Our question concerns Zr2HfTiN2 (Amm2): what thickness of a film with (010) faces brings its density of states near the Fermi level to 0.75 states/eV per atom, give or take 0.01 states/eV per atom? To find out, we run PBEsol calculations in VASP. Keep in mind that runs are available only at 3.8, 7.6, 11.4 and 15.2 Å, so the answer has to be one of these values.

The first calculation, at 11.4 Å, yields 0.81 states/eV per atom. That is above the target, but one point is not enough to know in which direction to move. A second run at 3.8 Å gives 0.90 states/eV per atom.

The last step went the wrong way, so we try 15.2 Å, on the other side, which gives 0.75 states/eV per atom. That is close enough to the target of 0.75 states/eV per atom, and the search stops after three runs.

For reference, all of these runs are collected in the following table in the order they were made.

\begin{tabular}{lr}
\hline
thickness (Å) & DOS within 0.2 eV of the Fermi level (states/eV per atom) \\
\hline
11.4 & 0.81 \\
3.8 & 0.90 \\
15.2 & 0.75 \\
\hline
\end{tabular}